Using r2SCAN+D3(BJ) in VASP 6.6.1, runs on ZrHf2Se5S (Cm) are made at several values of share of Se replaced by Te until the volume per atom comes to 24.81 Å³, within 0.20 Å³. Calculations could be carried out only at the following settings: 0, 20, 60, 80 and 100 %.

The series began at 80 %, with a result of 29.01 Å³. As the value is too high and the direction is not yet known, a second point was calculated at 100 %. The result was 29.75 Å³. The last step went in the wrong direction. The next run was made on the other side, at 60 %, and gave 27.86 Å³.

The result moved towards the target without reaching it. A run further on, at 20 %, gave 25.94 Å³. The direction was correct but the step too small. Continuing to 0 % gave 24.81 Å³. This result falls within the accepted tolerance around the target of 24.81 Å³. No further setting was tested.

The table below records each of these runs in the sequence in which it was performed.

```
share replaced (%)  volume per atom (Å³)
80                                 29.01
100                                29.75
60                                 27.86
20                                 25.94
0                                  24.81
```